Among 10 crystals of space group I-4m2, one is to be found whose formation energy equals -0.93 eV/atom within a tolerance of 0.10 eV/atom. The candidates are calculated one after another, with MACE-MPA-0 in MACE 0.3.16.

The table below lists the volume per atom of the candidates, taken from earlier calculations.

| candidate | volume per atom (Å³) |
|---|---|
| Lu2TaNbO8 | 14.4 |
| LaTaSiGeO8 | 12.6 |
| GdYSi4 | 19.1 |
| ZrTi2GeO8 | 12.1 |
| SmGa3Pd | 18.9 |
| AlGa2AsP2 | 21.7 |
| MgHg2Te3 | 36.3 |
| VAlAs2Br2 | 23.0 |
| Si4Pb | 24.0 |
| Zn2CdS3 | 22.1 |

Earlier results for crystals of space group I-4m2 show a tendency for a larger volume per atom to go with a higher formation energy, and this tendency guides the search.

The first candidate chosen is AlGa2AsP2. Its formation energy is calculated as -0.47 eV/atom. A value above the target calls for a crystal with a smaller volume per atom. The choice falls on SmGa3Pd (18.9 Å³), which yields -0.69 eV/atom. A straight-line estimate gives a volume per atom of approximately 15.8 Å³ for the target. Of the candidates left, Lu2TaNbO8 lies nearest, at 14.4 Å³, and a value of -3.27 eV/atom is found. On the basis of the results obtained and the rule used to guide the search, the required crystal is expected to have a volume per atom between 14.4 Å³ and 18.9 Å³. None of the candidates not yet calculated falls within this interval. The closest value found is that of SmGa3Pd, -0.69 eV/atom, and the search is therefore ended after three runs.